### MgCd2HgSe4 (I-42m): finding the right biaxial strain in the (001) plane for a target volume per atom

Task: tune the biaxial strain in the (001) plane until MgCd2HgSe4 (I-42m) has a volume per atom of 27.96 Å³, within 0.04 Å³. All runs are PBEsol in the unnamed plane-wave code. The available settings are limited to -2.4, -1.2, 0, +1.2 and +2.4 %, and the answer must be sought among these.

Run 1 at 0 % gives 27.77 Å³. +2.4 % is the next setting to try, since the current value is too low and stretching a crystal usually gives it more volume. It comes out at 28.09 Å³. Drawing a straight line through the last two points puts the target near +1.4 %. So next is +1.2 %: 27.94 Å³. Close enough to 27.96 Å³, so we're done.